Fe3Co2Ni (P4/mmm): adjusting the biaxial strain in the (100) plane to set the strain normal to the plane

To find the biaxial strain in the (100) plane at which Fe3Co2Ni (P4/mmm) has a strain normal to the plane of -0.8 % (within 0.2 %), I ran PBE calculations in GPAW. The set of possible settings is fixed: -1, -0.5, +0.5 and +1 %.

Starting at -1 %, the result is 1.8 %.

So far the value is too high. The next setting follows from the fact that a crystal that is stretched in a plane usually gets thinner across it, which points to -0.5 %. Its result is 0.9 %.

Drawing a straight line through the last two results gives roughly +0.44 %. The next run is at +0.5 %, the nearest available setting, and gives -0.8 %.

The value is acceptably close to -0.8 %, so no further runs are needed.